Screening films that contain hafnium for a given work function

Among 9 films that contain hafnium, one with a work function of 3.6 eV, within 0.1 eV, is sought. Calculations use PBEsol in GPAW, for one candidate at a time. The mean nearest-neighbour distance of each candidate is known from earlier calculations. The values are listed below.

| candidate | crystal structure | film | mean nearest-neighbour distance (Å) |
|---|---|---|---|
| HfTiC2(110) | P4/mmm | 6.7 Å | 2.18 |
| ZrHfC2(10-10) | R-3m | 5.7 Å | 2.14 |
| HfTaCrN3(010) | Imm2 | 4.4 Å | 2.10 |
| ZrHf2C3(10-10) | P-3m1 | 8.5 Å | 2.19 |
| Hf3Be2Sn5(11-20) | – | 8 Å, Be at the surface | 2.80 |
| Hf3TiN2(010) | Amm2 | 11.2 Å | 2.15 |
| HfTa2C3(001) | Cmcm | 4.5 Å | 2.16 |
| HfTi3(0001) | P6_3/mmc | 7.0 Å | 2.81 |
| HfVPb(001) | – | 7 Å, Pb at the surface | 2.76 |

The choice follows a trend seen in earlier results for films that contain hafnium. Those with a larger mean nearest-neighbour distance mostly have a larger work function. We start with HfTaCrN3(010). The calculated work function is 3.3 eV. The result is too low. We turn to a larger mean nearest-neighbour distance and choose ZrHf2C3(10-10) (2.19 Å). It yields 3.9 eV. By a straight line through the last two results, the target needs a mean nearest-neighbour distance of about 2.15 Å. We pick Hf3TiN2(010), whose mean nearest-neighbour distance of 2.15 Å is closest. It gives 3.6 eV. This is the crystal that was looked for. The search took three runs.